The mean nearest-neighbour distance of ZrHfO4 (Pc) depends on the pressure. Runs with PET-OMAD-S in UPET are used to find where it comes to 2.057 Å, within 0.001 Å. Runs can only be done at 0, 1.5, 3 and 4.5 GPa. Nothing in between is available.

The first run, at 0 GPa, gives 2.072 Å.

So far the result is too high. It is known that pressure usually brings the atoms closer together. This points to 3 GPa as the next setting, and it gives 2.063 Å.

A straight line through the last two runs reaches the target at about 5.0 GPa. The nearest available setting is 4.5 GPa, which gives 2.057 Å.

That is close enough to the target of 2.057 Å, so the search stops here after three runs.